### Finding the shear strain between [11-20] and [0001] at which Sb2TeSe2 (R3m) reached a chosen mean nearest-neighbour distance

The question was at which shear strain between [11-20] and [0001] Sb2TeSe2 (R3m) would have a mean nearest-neighbour distance of 2.9017 Å, to within 0.0010 Å. Calculations with PBEsol+D3(BJ) in SIESTA were used to answer it. For this question, the available settings were 0, +1.2, +2.4 and +3.6 %, and each run used one of these values.

A first run was made at +3.6 %. It gave 2.8850 Å. The value from the first run was too low, and that run had been made at one end of the range of settings. This left only settings on one side, and of these +1.2 % was run next, giving 2.8985 Å. The last step had gone in the right direction but not far enough, so the next run was at 0 %, further on. This gave 2.9047 Å. No setting met the tolerance. Neighbouring settings 0 % and +1.2 % gave results on either side of 2.9017 Å, yet both were too far from it. Of the two, 0 % came closest with 2.9047 Å. Interpolating linearly between them gave an estimate of about +0.6 %.

Every calculation mentioned so far is shown in the table below, listed in the order in which it was run.

| strain (%) | mean nearest-neighbour distance (Å) |
|---|---|
| 3.6 | 2.8850 |
| 1.2 | 2.8985 |
| 0 | 2.9047 |